# Screening of crystals that contain gallium for a target elastic constant C12

It was to be determined which of 14 crystals that contain gallium has an elastic constant C12 of 69.96 GPa within 6.00 GPa. Candidates were calculated one after the other using the unnamed plane-wave code at the PBEsol level.

Values of mean nearest-neighbour distance from earlier calculations are collected below for all candidates.

```
candidate,mean nearest-neighbour distance (Å)
YGa2 (P6/mmm),2.6488
BaGa2 (P4/nmm),2.9191
AlGa4P2N3 (R3m),2.0324
LiGaTe2 (I-42d),2.6478
LaGaRu (P4/nmm),2.6859
GaInO3 (R3c),1.9784
LiGa (Fd-3m),2.6639
GaCo3Ge2 (P6/mmm),2.3903
Ga6AsN5 (P31m),1.9912
AlGa4Sb5 (I-4m2),2.6490
AlGaCdSe4 (I-4),2.4427
Sc3GaO (Pm-3m),2.3289
VGaC2 (P3m1),1.9414
AlGa2P3 (I-4m2),2.3591
```

Among crystals that contain gallium, a larger mean nearest-neighbour distance has mostly been found together with a lower elastic constant C12 in earlier results. The choice of the next candidate is guided by this.

The calculations began with AlGaCdSe4, whose elastic constant C12 came out as 24.02 GPa. A result below the target was obtained, so Sc3GaO was selected, having a smaller mean nearest-neighbour distance of 2.3289 Å. The calculation gave 59.35 GPa. Since the last result was too low, a candidate with a smaller mean nearest-neighbour distance was taken. For AlGa4P2N3 (2.0324 Å), 72.83 GPa was obtained. This crystal is therefore the one that was sought, and the search is ended.